The question is which pressure brings the band gap of AlAgO2 (R3m) to 1.508 eV, within 0.004 eV. It is answered with r2SCAN in VASP. The crystal structures were relaxed with PBE before these calculations. The data set covers 0, 1.5, 3 and 4.5 GPa and no other settings.

Run 1 is at 0 GPa. The result is 1.450 eV.

At the end setting of the first run, the value was too low. So the search can only move one way. 3 GPa comes next, with a result of 1.507 eV.

The result is within the tolerance, so no further run is needed.